## Dependence of the mean nearest-neighbour distance of AlAgO2 (R-3m) on strain along [0001] under uniaxial stress

Target: a mean nearest-neighbour distance of 1.9763 Å for AlAgO2 (R-3m), to within 0.0010 Å. Variable: strain along [0001] under uniaxial stress. Calculations: PET-OMat-S, UPET. Calculations are available only at -3.6, -2.4, -1.2 and 0 %.

Run 1: 0 %, result 1.9850 Å.

It is known that stretching a crystal usually moves its atoms apart. As the value so far is too high, the search continued with -1.2 %. The result was 1.9765 Å.

The deviation from the target 1.9763 Å is within the tolerance, so the search stops here.